### Finding a target volume per atom for ZnHgS2 (P6_3mc) by varying the strain along [1-100] under uniaxial stress

Using Stillinger-Weber in LAMMPS 22 Jul 2025, we calculate the volume per atom of ZnHgS2 (P6_3mc) at several settings of the strain along [1-100] under uniaxial stress, looking for the one that gives 22.48 Å³ within 0.01 Å³. Runs are available at 0, +0.75, +1.5 and +2.25 % and at no other settings.

Our starting point is +1.5 %, which gives 22.42 Å³. The value so far is too low. We know that stretching a crystal usually gives it more volume, so the next setting to try is +2.25 %. It gives 22.48 Å³. That is within the tolerance, and no further runs are needed.